This section seeks, among 11 crystals that contain nitrogen, a crystal whose density equals 9.68 g/cm³ to within 0.30 g/cm³, with each candidate calculated in turn using PBE as implemented in VASP 6.6.1.

The search can draw on the mean atomic mass, known for every candidate and set out in the table below.

```
candidate         mean atomic mass (u)
Na6BiN (P-6m2)                    45.1
Ga5InN6 (R3)                      45.6
Hf2Ti2MoN5 (R3m)                  61.9
ScAl2InN4 (P1)                    33.7
ZrHf2C2N (I4mm)                   81.0
Ta6CN2 (P-31m)                   125.1
YScAl3GaN6 (C2)                   30.7
ZrTa2N3 (P-6)                     82.5
TaNbN2 (Pmc2_1)                   75.5
Al4PS3N (P-6m2)                   27.7
Hf3Ti5N8 (Pmmm)                   55.4
```

Among crystals that contain nitrogen, a higher mean atomic mass has mostly gone together with a higher density in earlier results, which provides a guide for the search. Starting with Hf3Ti5N8, the calculation gives a density of 8.76 g/cm³. Because the value is below the target, TaNbN2 is tried next, since its mean atomic mass of 75.5 u is higher. It returns 9.62 g/cm³. This crystal is therefore the one that was sought, and the search ends here.